The task is to find out at which biaxial strain in the (100) plane the mean nearest-neighbour distance of BaCoSO (Cmcm) equals 2.3171 Å, within 0.0010 Å, using calculations with PET-OMat-S in UPET. For this question, the runs are limited to -2, -1, 0, +1 and +2 %. Other settings cannot be computed here.

The calculation at 0 % comes first and gives 2.3089 Å. Our result is too low, so we need to move the setting. We know that stretching a crystal usually moves its atoms apart. That points us to +1 %, which gives 2.3172 Å.

This result is within the tolerance, and we are done after two runs. Between the runs, the value should pass 2.3171 Å at about +0.99 %, if we interpolate.